Using HSE06@PBE in GPAW, we look for the biaxial strain in the (0001) plane at which the minimum direct gap of MoSeS (P-6m2) comes to 1.60 eV, with a tolerance of 0.02 eV. The crystal structures come from an earlier relaxation with PBE+D3(BJ). For this question, the available settings are -2.4, -1.6, -0.8 and 0 %, and we cannot compute any values in between.

The first run, at 0 %, gives 1.48 eV. I start at one end of the range, and the result falls short. This leaves settings on one side only. With -1.6 %, the value becomes 1.71 eV. The last two runs suggest, by a straight line, that the target lies at about -0.83 %. We therefore run at -0.8 %, the closest available choice, and get 1.59 eV. The search stops here, with three runs in total, because this value matches 1.60 eV closely enough.